Goal: which of 11 crystals that contain caesium has a volume per atom of 36.90 Å³, within 0.90 Å³? Volume per atom calculated one candidate at a time, with PBE+U in VASP 6.6.1. Known mean atomic mass for each candidate:

```
candidate    structure  mean atomic mass (u)
Cs2Li3MnO4        Ibam                  40.6
Cs2Mn2Ge2O7      P-31m                  48.7
CsMnOF3           Pbam                  43.5
CsK2Gd3F12          Cm                  50.6
Cs4MgFe3F12       R-3m                  47.6
CsRbVF5           Cmcm                  45.5
CsNi2P6O18        C2/m                  26.8
CsEuCl3           Pnma                  78.2
Cs2V3CuF12        C2/m                  39.5
CsEuI3        P6_3/mmc                 133.1
CsKCoF4             P1                  43.8
```

Earlier results on crystals that contain caesium: mean atomic mass and volume per atom mostly rise together. A higher mean atomic mass usually means a larger volume per atom. This guides which candidate to try.

Began with CsRbVF5, which gives 20.36 Å³. Too low a result points to a higher mean atomic mass, and CsK2Gd3F12, at 50.6 u, is calculated next, yielding 16.70 Å³. CsK2Gd3F12 does not follow the rule. Other factors besides mean atomic mass matter. Going on. Under target, so higher mean atomic mass next. Candidate CsEuCl3, mean atomic mass 78.2 u. Result: 36.41 Å³. The crystal we looked for is found. The search ends.